# Locating the thickness of a film with (110) faces at which SnAs (rock salt) attains a target mean nearest-neighbour distance

We determine the thickness of a film with (110) faces at which the mean nearest-neighbour distance of SnAs (rock salt) reaches 2.7662 Å to within 0.0030 Å, using r2SCAN calculations in VASP. Runs are available exclusively at 4, 8.1, 12.1 and 16.2 Å, and no intermediate settings were examined.

Starting at 4 Å, we obtain 2.7014 Å.

The starting setting lay at the end of the available range and produced a value that was too low. Only settings on one side are thus admissible, and 8.1 Å, tested next, gives 2.7191 Å.

Moving further in the same direction, to 12.1 Å, is required, as the last step did not go far enough. The result is 2.7525 Å.

The last step went the right way but stopped short of the target, so 16.2 Å is tried next, returning 2.7671 Å.

The result agrees with 2.7662 Å to within the tolerance, so the search ends here, after four runs in total.